Here the question is which of 15 crystals of space group P-6m2 gives a transverse speed of sound of 1.81 km/s. A deviation of 0.07 km/s is allowed. The transverse speed of sound is calculated candidate by candidate, using PET-MAD-S 1.6 in UPET.

The table below shows the volume per atom for each candidate. These values come from earlier calculations.

```
candidate   volume per atom (Å³)
Li2Be2SbAs                 17.73
AlRuWC                     12.21
K2ZnCdP2                   26.01
TaRuWC                     13.23
Ta2AsP                     16.52
Zr3HfN4                    11.90
Hf2NbVN4                   10.54
V2SeS                      14.32
ZrTi7S8                    15.34
Na6BiAs                    27.75
Mo2SbP                     16.83
HfRuWC                     13.77
ZnCdPF                     18.49
NbVRuC                     12.57
ZrHfCN                     12.33
```

Among crystals of space group P-6m2, a larger volume per atom mostly goes with a lower transverse speed of sound. Earlier results show this. We use it to pick the next candidate. Start with HfRuWC. The calculation gives 2.73 km/s. This lies above the target. A larger volume per atom should help. ZnCdPF is taken next, with a volume per atom of 18.49 Å³. The result is 2.38 km/s. The last two results define a straight line. That line meets the target at a volume per atom near 26.18 Å³. So K2ZnCdP2 is next, at 26.01 Å³. It yields 2.77 km/s. This step went the wrong way. K2ZnCdP2 was chosen for its volume per atom, but the result moved away. The volume per atom alone does not decide. The search continues. Since the value is too high, the next candidate should have a larger volume per atom. We choose Na6BiAs (27.75 Å³), which gives 1.78 km/s. That is close enough to 1.81 km/s. So this crystal is the answer. It took four runs.